### Selecting among crystals of three elements by minimum direct gap

Among 13 crystals of three elements, we look for one with a minimum direct gap of 1.13 eV, to within 0.09 eV. Candidates are calculated one after another with r2SCAN in the unnamed plane-wave code. The crystal structures had been relaxed with PBEsol before these calculations. The following table gives the known mean atomic mass for every candidate.

```
candidate  structure  mean atomic mass (u)
MgZnO2         P-4m2                    30
In2TlP3         P3m1                    88
Al5As2P3        Imm2                    38
Mg5CdO6           Cm                    27
MgZn4O5          R3m                    37
Sc2AlN3        P-3m1                    26
Sc2GaN3        P-3m1                    34
In5Sb2P3       I-4m2                    91
ZnCdO2          P3m1                    52
GaIn4P5          R3m                    68
Zn2GeO3         Imm2                    42
V3Al3N8           Pm                    25
CaZn2Sb2       P-3m1                    83
```

For crystals of three elements, earlier results link mean atomic mass and minimum direct gap: where the mean atomic mass is higher, the minimum direct gap is mostly smaller. This trend guides the choice.

For the first candidate, GaIn4P5, the result is 0.92 eV. The value falls short of the target. A crystal with a lower mean atomic mass is next, ZnCdO2 with 52 u, and it gives 0.19 eV. For ZnCdO2, the result lies further from the target than before. This shows that the mean atomic mass does not determine everything. Since the value is too low, the next choice is Sc2AlN3, whose mean atomic mass is lower at 26 u. The result is 1.73 eV. A straight line through the last two points reaches the target at a mean atomic mass near 36 u. Closest among the rest is MgZn4O5, with 37 u, giving 1.45 eV. Above the target: the next choice is Zn2GeO3, with a higher mean atomic mass of 42 u, giving 1.11 eV. That meets the tolerance. The search ends here after five runs.